Search over share of Ge replaced by Si for BaAlGeH (P3m1). Target transverse speed of sound: 3.23 km/s within 0.02 km/s. Each run is a PBEsol calculation in VASP 6.6.1. The choice is limited to 0, 33.3, 66.7 and 100 %. Runs at other settings are not possible.

Starting point: 66.7 %. Result: 3.11 km/s. Below target. With one point the trend is unknown, so 33.3 % is tried next. Result: 3.00 km/s.

The value moved away from the target. 100 %, on the other side, gives 3.23 km/s. The target was 3.23 km/s. This result is within the tolerance. No further runs are needed.